### Screening crystals of space group Pmma by maximum zone-centre phonon frequency without LO shift

Among 13 crystals of space group Pmma, we look for a maximum zone-centre phonon frequency without LO shift of 256.99 cm⁻¹ within 20.00 cm⁻¹, computing each candidate with PET-OMat-S in UPET 0.3.1. Before the search starts, we list the bulk modulus of each candidate from earlier calculations.

```
candidate   bulk modulus (GPa)
HfIrSi2                  153.6
LiZnFe2As2                95.2
ZrNbCu2                  132.0
Pt2SiGe                  155.5
CuAuSn2                   71.9
InNi2Sb                  103.8
TiNbCo4                  194.9
VWN2                     339.4
ZrWN2                    284.0
Ni3PdSiGe                172.9
MnFe2Ni3                 108.7
VWO5                     215.8
HfNiSi2                  134.6
```

Among crystals of space group Pmma, a higher bulk modulus mostly goes with a higher maximum zone-centre phonon frequency without LO shift, according to earlier results. We use this to pick the next candidate. We begin with CuAuSn2 and find 191.25 cm⁻¹. Since the result is too low, we go to a higher bulk modulus: InNi2Sb, at 103.8 GPa, gives 254.33 cm⁻¹. With its value inside the tolerance around the target of 256.99 cm⁻¹, this crystal completes the search after two runs.